Target effective electron mass search in crystals that contain cadmium

This search goes through 9 crystals that contain cadmium, calculating the effective electron mass of each in turn with r2SCAN in VASP, until one reaches 0.114 mₑ within 0.010 mₑ.

Each candidate's minimum direct gap, known from earlier calculations, is shown in the table.

| candidate | minimum direct gap (eV) |
|---|---|
| Mg2ZnCd3S6 (P2/m) | 1.442 |
| Cd2HgSeS2 (Cm) | 0.705 |
| Zn2Cd3Te5 (R3m) | 1.194 |
| LaScCdO4 (I4mm) | 2.058 |
| Mg3Zn2Cd3Se8 (Pm) | 1.787 |
| Cd3Se2S (Cmc2_1) | 1.256 |
| Mg2BeCd2HgS6 (Pm) | 2.079 |
| CsCdCO3F (P-6m2) | 2.066 |
| ZnCd3HgTe4Se (C222) | 0.742 |

Earlier results for crystals that contain cadmium show that those with a larger minimum direct gap mostly have a larger effective electron mass. This guides the choice.

First up: Mg2ZnCd3S6, with an effective electron mass of 0.233 mₑ. Too high. Turning to a smaller minimum direct gap, the next candidate is Zn2Cd3Te5 (1.194 eV), which gives 0.097 mₑ. From the last two results, a straight line points to a minimum direct gap near 1.225 eV. Running Cd3Se2S, at 1.256 eV, gives 0.114 mₑ. With a result matching 0.114 mₑ, this crystal is the one looked for. It took three runs.